To find the share of In replaced by Ga at which the mean nearest-neighbour distance of InP (zinc blende) comes to 2.58 Å (within 0.01 Å), I ran PBE calculations in GPAW. As for the grid, it covers 0, 25, 50, 75 and 100 % and nothing in between, since no other settings could be run.

Starting at 50 %, the result is 2.46 Å. The result falls short, but one point can't tell which way to move. At 75 %, the second run gives 2.43 Å. Wrong direction. Going to the other side, at 0 %, gives 2.58 Å. That matches 2.58 Å within tolerance, so the search is done.

Below is each run mentioned above, listed in the order it was made.

\begin{tabular}{lr}
\hline
share replaced (\%) & mean nearest-neighbour distance (Å) \\
\hline
50 & 2.46 \\
75 & 2.43 \\
0 & 2.58 \\
\hline
\end{tabular}